Biaxial strain in the (001) plane as a handle on the in-plane stress of LaLuAl2O6 (I-42m)

I looked for the biaxial strain in the (001) plane that brings the in-plane stress of LaLuAl2O6 (I-42m) to 4.460 GPa, within 0.500 GPa, using PBE in VASP. The calculations can only be done at -1.5, -0.75, +0.75 and +1.5 %. Any answer has to come from that set.

The first setting tried is +0.75 %, which gives 2.193 GPa. As the value is too low and more stretching needs more tensile stress, the search shifts to +1.5 %. That run gave 4.212 GPa. This one is inside the tolerance, which ends the search.